Problem: find a crystal among 11 crystals that contain silver with a mean nearest-neighbour distance of 2.93 Å, within 0.04 Å. Method: calculate the mean nearest-neighbour distance with r2SCAN+D4 in the unnamed plane-wave code, candidate by candidate. Each candidate's mean atomic mass is already available, as the table shows.

| candidate | structure | mean atomic mass (u) |
|---|---|---|
| InAg3 | Cu3Au type | 109.6 |
| AgBiSeS | P2/m | 107.0 |
| CuAg3Br4 | P-43m | 88.3 |
| Li4CuAgSb2 | R3m | 55.3 |
| Ga2AgAsSe2 | I-4m2 | 80.0 |
| Ag2SO4 | Fddd | 44.5 |
| Zn2AlAgSO3 | Cm | 43.2 |
| KAg2AsO4 | I-42m | 49.2 |
| AgBr | zinc blende | 93.9 |
| Ag2O3 | Fdd2 | 52.7 |
| AgCNO | Cmcm | 37.5 |

Among crystals that contain silver, a higher mean atomic mass mostly goes with a larger mean nearest-neighbour distance, according to earlier results. We use this to choose the next candidate.

Our first choice is Ag2O3, and its mean nearest-neighbour distance is 1.98 Å. Since the value is too low, we choose AgBiSeS, whose mean atomic mass is higher, at 107.0 u. Its result is 2.80 Å. To bring the value up, we pick a crystal whose mean atomic mass is higher: InAg3, at 109.6 u. The result is 2.95 Å. No further crystals need to be checked, since this one is within the tolerance of the target.